## Selecting among crystals of space group P2/m by band gap

The question here is which of 9 crystals of space group P2/m has a band gap of 4.649 eV, within 0.030 eV, with the band gap calculated for one candidate at a time at the rSCAN level in VASP. The crystal structures used here had previously been relaxed with PBEsol.

Each candidate's mean atomic mass, known from the outset, is collected in the table that follows.

```
candidate,mean atomic mass (u)
HfSi3O8,32.56
PdPtSe4,102.90
HfGe3O8,43.70
HfGeSn2O8,51.38
Zr2GeSnO8,41.81
GeSn3O8,46.40
ZrSi3O8,25.29
HfSn3O8,55.22
Si3GeO8,23.74
```

Since earlier results for crystals of space group P2/m show that those with a higher mean atomic mass mostly have a smaller band gap, the mean atomic mass of each candidate offered a guide to where its band gap would lie.

The search starts with HfGe3O8, for which the calculation gives 2.184 eV. Too low a result leads next to Si3GeO8, whose mean atomic mass of 23.74 u is lower, and the calculation gives 4.628 eV. This crystal is therefore the one that was sought, and the search ended there.